We look for the pressure at which the band gap of AlGa3B2N6 (Cm) reaches 3.03 eV within 0.01 eV, and answer this with PBEsol calculations in Quantum ESPRESSO 7.5. The available settings are 0, 4, 8 and 12 GPa, and no others.

A first calculation at 0 GPa gives 2.87 eV. A first result below the target at the outermost setting leaves only one direction open. The search therefore turns to 8 GPa and finds 2.99 eV.

The last two runs, joined by a straight line, point to about 10.7 GPa. At 12 GPa, the nearest available setting, the result is 3.03 eV. The value falls within the tolerance, and the search concludes here.